**Screening of crystals that contain phosphorus for bulk modulus**

Among 13 crystals that contain phosphorus, a crystal is sought whose bulk modulus equals 21.74 GPa, within 4.00 GPa. Each candidate is calculated in turn with PET-MAD-S 1.6 in UPET. Known from earlier calculations, the volume per atom of the candidates is as follows.

| candidate | structure | volume per atom (Å³) |
|---|---|---|
| Ga2In2Sb3P | Fmm2 | 29.4 |
| La2PN | R-3m | 22.0 |
| Cs4Ca4SbAs2P | I4mm | 38.2 |
| Al2AsP | R3m | 21.7 |
| Al6As5P | Pm | 22.5 |
| Nb4As3P | C2 | 17.2 |
| AlB3SbP3 | Amm2 | 15.2 |
| Al2Ga3In2BP8 | Pm | 20.4 |
| Ga3InSb2P2 | Fmm2 | 25.7 |
| Al3Ga4P7 | R3m | 20.4 |
| BaPd2GeP | P4mm | 20.3 |
| V2GaP | P6_3/mmc | 14.6 |
| AlIn2As2P | Cm | 25.5 |

Among crystals that contain phosphorus, a larger volume per atom has mostly gone with a lower bulk modulus in earlier results. The choice of candidate follows this.

The first candidate is Al3Ga4P7, with a calculated bulk modulus of 79.27 GPa.

This is too high, so a crystal with a larger volume per atom comes next: Ga2In2Sb3P, whose volume per atom is 29.4 Å³. It gives 49.61 GPa.

A linear estimate puts the target at a volume per atom of about 37.9 Å³. Of the remaining crystals, Cs4Ca4SbAs2P is nearest, at 38.2 Å³, and it yields 20.35 GPa.

This crystal is therefore the one sought, and the search ends.